The question is which pressure gives In2B4P3N3 (Amm2) a lattice parameter b of 3.151 Å, with a tolerance of 0.002 Å. Runs with PBE+D3(BJ) in VASP settle it. We can run the calculation only at 0, 2, 4, 6 and 8 GPa.

We begin at 0 GPa and obtain 3.182 Å. The value so far is too high. Since pressure usually shortens the lattice parameters, the next run moves to 4 GPa, which gives 3.165 Å. A linear estimate from the last two runs places the target near 7.3 GPa. We run at 8 GPa, the closest available setting, and obtain 3.151 Å. Here the result reaches the target of 3.151 Å within the tolerance, and the search ends.